The question is at which biaxial strain in the (10-10) plane the volume per atom of Sr2IBr3 (P-6m2) reaches 45.7 Å³, to within 0.1 Å³. Calculations with VASP at the LDA level are used to answer it. Calculations are, however, available only at 0, +0.75, +1.5 and +2.25 %, so the answer must be drawn from these settings alone.

The first run, at 0 %, gives 45.4 Å³. It is known that stretching a crystal usually gives it more volume. As the result obtained so far is too low, the search moves accordingly to +0.75 %, where the value is 45.7 Å³. The result lies within the tolerance, so no further runs are needed.